The question for NbW (Cmmm) is at which pressure its change in volume per atom reaches -3.5 %, within 0.2 %. We answer it with PET-OMat-S calculations in UPET 0.3.1. We cannot choose the setting freely, because runs are possible only at 3, 6, 9 and 12 GPa.

Our first run is at 3 GPa. It gives -1.3 %. Since the first run, made at the end of the range, gave a value that was too high, every setting that could lower it lies on the same side. We take 6 GPa next and find -2.5 %. From a straight line through the two latest points, the target should lie near 8.5 GPa. The closest setting available, 9 GPa, yields -3.6 %. This is within the tolerance of the target, so the search ends here.

All of the runs discussed so far are collected in the following table in the order they were carried out.

```
pressure (GPa),change in volume (%)
3,-1.3
6,-2.5
9,-3.6
```